Sequential PBEsol calculations in GPAW 26.7.0 are used to identify, among 12 crystals of space group C222, a crystal with a formation energy of -0.4543 eV/atom within 0.0300 eV/atom. Earlier calculations give the volume per atom of each candidate:

| candidate | volume per atom (Å³) |
|---|---|
| Fe2TeSe | 21.7 |
| Ti2TaNbSi8 | 14.1 |
| YScTa2Ga4As4 | 17.2 |
| TiTa2Si6 | 14.2 |
| Hf2CoPt3Si4 | 15.0 |
| CoNiSn8 | 21.8 |
| Sc2NbVGa4Sb4 | 18.9 |
| V3Si4As2 | 13.2 |
| ZrSi3O8 | 10.0 |
| AgAuBi8 | 29.0 |
| AuPdSn4Sb4 | 24.6 |
| Be2CdTe3 | 23.3 |

The selection is guided by earlier results for crystals of space group C222: in these, volume per atom and formation energy mostly increase together.

The search starts with AuPdSn4Sb4: -0.1089 eV/atom. The next candidate, CoNiSn8, has a smaller volume per atom of 21.8 Å³, chosen because the last result was too high. Its result is -0.1345 eV/atom. This is above the target, so the next candidate has a smaller volume per atom: Sc2NbVGa4Sb4, with a volume per atom of 18.9 Å³. It gives -0.3245 eV/atom. A linear estimate in volume per atom gives about 16.9 Å³. The best match left is YScTa2Ga4As4 (17.2 Å³), with -0.4474 eV/atom. This is the crystal that was sought, and the search ends.